**Finding the biaxial strain in the (0001) plane at which WMoN2 (P6_3/mmc) attains a chosen density**

Using PBEsol in Quantum ESPRESSO 7.5, I searched for the biaxial strain in the (0001) plane at which the calculated density of WMoN2 (P6_3/mmc) equals 12.593 g/cm³ to within 0.040 g/cm³. Calculations can be carried out only at the following settings: -1.5, 0, +1.5 and +3 %.

I began at 0 % and obtained 12.883 g/cm³.

Given that stretching a crystal usually lowers its density, and that the value so far was too high, the appropriate next setting was +1.5 %. At this setting I found 12.611 g/cm³. This lies within the tolerance around the target of 12.593 g/cm³, so I ended the search after two runs.